At what biaxial strain in the (001) plane does the electron mean free path at 300 K of Pt (fcc) reach 5.59 nm, within 0.04 nm? Calculations with PBEsol in the unnamed code answer this question. The available runs are limited to -1.2, 0, +1.2 and +2.4 %.

Starting at 0 %, we obtain 5.83 nm. The value exceeds the target. To learn the direction, we try -1.2 %, which gives 6.07 nm. A straight line through the last two runs reaches the target at about +1.2 %. The nearest available setting is +1.2 %, and it gives 5.61 nm. The result falls within the tolerance around the target. The search is complete after three runs.